# The maximum zone-centre phonon frequency without LO shift of crystals that contain tin: a search for a given value

To find a crystal among 9 crystals that contain tin with a maximum zone-centre phonon frequency without LO shift of 677 cm⁻¹, within 20 cm⁻¹, the candidates were calculated one by one with MACE-MPA-0, using MACE.

Each candidate's mean atomic mass was available in advance and is shown in the table below.

| candidate | mean atomic mass (u) |
|---|---|
| GeSn (zinc blende) | 95.67 |
| GeSnPb2 (P-4m2) | 151.44 |
| FeSn2H6 (Fm-3m) | 33.26 |
| SiGeSn2 (C2/m) | 84.53 |
| Li4InAu2Sn (R3m) | 81.90 |
| CoNiSn2 (P6/mmm) | 88.76 |
| Sr2ZrSnO6 (P4/m) | 48.12 |
| Ba3Ti2SnO9 (Pmm2) | 51.36 |
| SnSiO4 (P2_12_12) | 35.13 |

In selecting candidates, I relied on the trend found earlier for crystals that contain tin: those with a higher mean atomic mass mostly showed a lower maximum zone-centre phonon frequency without LO shift.

The first candidate was SnSiO4, whose maximum zone-centre phonon frequency without LO shift came out as 776 cm⁻¹. To bring the value down, the search moved to a higher mean atomic mass: Sr2ZrSnO6, with 48.12 u, gave 702 cm⁻¹. The last two results, joined by a straight line, pointed to a mean atomic mass of about 52.51 u. The nearest remaining candidate, Ba3Ti2SnO9 with 51.36 u, gave 673 cm⁻¹. It was thus the crystal the search had aimed at, and no further candidates were examined.